# Strain along [111] under uniaxial stress as a control parameter for the volume per atom of CsTlCl3 (Fm-3m)

The volume per atom of CsTlCl3 (Fm-3m) was calculated with VASP 6.6.1 at the LDA level for several values of the strain along [111] under uniaxial stress, until a value of 31.69 Å³ was reached within 0.01 Å³. Runs can be performed only at the settings -3, -1.5, 0, +1.5 and +3 %, and no intermediate values are accessible.

A first run at −3 % gave 31.48 Å³. The value obtained so far was too low. Since stretching a crystal usually gives it more volume, the search moved to 0 %, which gave 31.59 Å³.

A linear estimate based on the last two results places the target near +2.7 %. The closest available setting is +3 %, at which 31.69 Å³ was obtained. The target of 31.69 Å³ is thus met within the tolerance, and the search was concluded after three runs.

The table below gives all of the preceding runs, arranged in the order of their execution.

| strain (%) | volume per atom (Å³) |
|---|---|
| −3 | 31.48 |
| 0 | 31.59 |
| 3 | 31.69 |